The Fermi velocity is to be calculated with PBEsol in GPAW with local orbitals, one crystal at a time, until one of 12 crystals of two elements is found with a value of 4.034 ×10⁵ m/s, within 0.300 ×10⁵ m/s. Structural relaxation was not part of these runs. It had been done before, with r2SCAN.

The table gives the known mean atomic mass of all candidates.

```json
[
  {"candidate": "InAg3 (Cu3Au type)", "mean atomic mass (u)": 109.6},
  {"candidate": "SiSn (NiAs type)", "mean atomic mass (u)": 73.4},
  {"candidate": "ZnS (rock salt)", "mean atomic mass (u)": 48.7},
  {"candidate": "CdSe (rock salt)", "mean atomic mass (u)": 95.7},
  {"candidate": "AlRu (CsCl type)", "mean atomic mass (u)": 64.0},
  {"candidate": "AuSn (P2_1/m)", "mean atomic mass (u)": 157.8},
  {"candidate": "CoP (NiAs type)", "mean atomic mass (u)": 45.0},
  {"candidate": "SiSn (rock salt)", "mean atomic mass (u)": 73.4},
  {"candidate": "AuSn (NiAs type)", "mean atomic mass (u)": 157.8},
  {"candidate": "Ag3Pt (Cu3Au type)", "mean atomic mass (u)": 129.7},
  {"candidate": "CoP (WC type)", "mean atomic mass (u)": 45.0},
  {"candidate": "AuSn (CsCl type)", "mean atomic mass (u)": 157.8}
]
```

In earlier results for crystals of two elements, those with a higher mean atomic mass mostly also had a higher Fermi velocity. This trend is used to decide which candidate to try next.

1. We start with AuSn (CsCl type). Its Fermi velocity comes out as 12.564 ×10⁵ m/s.
2. The value is too high. We move to a lower mean atomic mass and take AlRu (64.0 u), which gives 5.611 ×10⁵ m/s.
3. The value is too high, so the search turns to a lower mean atomic mass: CoP (WC type), at 45.0 u, gives 3.879 ×10⁵ m/s.

The deviation is within the tolerance. The crystal sought has therefore been found after three runs.